Which of 10 crystals that contain aluminium has a maximum zone-centre phonon frequency without LO shift of 344 cm⁻¹, to within 20 cm⁻¹? The maximum zone-centre phonon frequency without LO shift is obtained candidate by candidate from MACE-MPA-0+D3(BJ) calculations in MACE.

The table below lists the mean nearest-neighbour distance of each candidate, taken from earlier calculations.

```
candidate            structure  mean nearest-neighbour distance (Å)
Sc7AlN8                   Fmm2                                2.070
Lu2ScAlO6                P-6m2                                1.997
AlInSbP                    R3m                                2.473
ScAl5N6                    R32                                1.909
AlB5P2N4                  Amm2                                1.542
YScAlN3                   Imm2                                2.147
LaAlO3        cubic perovskite                                2.051
Al3Ga2Sb2As3                Cm                                2.492
ScAl2InS6                   Cm                                2.355
Al7Sb3As4                  R3m                                2.500
```

Among crystals that contain aluminium, a larger mean nearest-neighbour distance has in earlier results mostly gone together with a lower maximum zone-centre phonon frequency without LO shift, and the selection follows this relation. The search begins with ScAl5N6, whose maximum zone-centre phonon frequency without LO shift comes out as 754 cm⁻¹. As the result exceeds the target, the next candidate has a larger mean nearest-neighbour distance. This is ScAl2InS6, at 2.355 Å, which gives 428 cm⁻¹. By a linear estimate, the target corresponds to a mean nearest-neighbour distance of about 2.470 Å. AlInSbP, whose mean nearest-neighbour distance of 2.473 Å is nearest among the remaining candidates, yields 428 cm⁻¹. This is too high, so a crystal with a larger mean nearest-neighbour distance is taken next: Al7Sb3As4, whose mean nearest-neighbour distance is 2.500 Å. It gives 360 cm⁻¹. This crystal thus meets the target of 344 cm⁻¹ within the tolerance and ends the search after four runs.